Target: a mean nearest-neighbour distance of 2.0382 Å for LaAlO3 (cubic perovskite), within 0.0009 Å. Setting varied: biaxial strain in the (001) plane. Method: PBEsol+D3(BJ) in SIESTA 5.4.2. The data set covers -0.8, 0, +0.8 and +1.6 % and no other settings.

The search begins at 0 %, with a result of 2.0331 Å. Because stretching a crystal usually moves its atoms apart, a value that is too low calls for a move to +0.8 %. The run with +0.8 % gives 2.0360 Å. A linear estimate from the last two runs gives about +1.41 %. We run at the nearest setting, +1.6 %, and get 2.0388 Å. That is within the tolerance. In total the search took three runs.